Which of 12 crystals of space group P-6m2 that contain arsenic has a density of 6.48 g/cm³, within 0.20 g/cm³? Calculations in VASP with PBE answer this, one candidate after another.

The following table gives one known value per candidate, the mean atomic mass.

| candidate | mean atomic mass (u) |
|---|---|
| Pd2BiAs | 124 |
| Hg2AsF | 124 |
| Cd2AsF | 80 |
| Sr2TlAsI2 | 118 |
| Mn2SbAs | 77 |
| Mn4AsP3 | 48 |
| Mn2AsP | 54 |
| Rb4CuAsBr3 | 80 |
| KZn4AsO3 | 47 |
| Cr2SbAs | 75 |
| Ag6AsP | 94 |
| Ta2AsP | 117 |

Earlier results for crystals of space group P-6m2 that contain arsenic help here. In them, mean atomic mass and density mostly increase together. The choice of candidate follows from this.

1. We start with Mn4AsP3. The calculation gives 5.92 g/cm³.
2. Since the result is too low, the next candidate has a higher mean atomic mass. It is Cr2SbAs, whose mean atomic mass is 75 u. The calculation gives 6.79 g/cm³.
3. The result is too high. The search moves to a lower mean atomic mass. The next candidate is Mn2AsP, at 54 u. It yields 6.22 g/cm³.

The closest result of the search was 6.22 g/cm³, found for Mn2AsP. By the guiding rule and the values obtained, the wanted mean atomic mass lies between 54 u and 75 u. None of the untried candidates reaches that range. The search ends at this point.